## On the share of Zn replaced by Cd required for a given density of ZnS (zinc blende)

For ZnS (zinc blende), the share of Zn replaced by Cd is sought at which the density equals 4.74 g/cm³ within a tolerance of 0.03 g/cm³. The calculations are done with r2SCAN in the unnamed plane-wave code. Runs are possible at 0, 25, 50, 75 and 100 %, and at no intermediate or other setting.

Starting at 25 %, the calculation gives 4.33 g/cm³.
The value is too low, but the direction in which to move is not yet known. A second run is therefore made at 50 %, giving 4.50 g/cm³.
A straight line through the last two runs reaches the target at about 85 %. The nearest available setting is 75 %, which gives 4.63 g/cm³.
The straight line through the two most recent results meets the target at roughly 96 %. At 100 %, the nearest setting available, the result is 4.72 g/cm³.
The result agrees with the target of 4.74 g/cm³ within the tolerance, so the search is complete after four runs.

The table below summarises every run described so far, arranged in the order of execution.

| share replaced (%) | density (g/cm³) |
|---|---|
| 25 | 4.33 |
| 50 | 4.50 |
| 75 | 4.63 |
| 100 | 4.72 |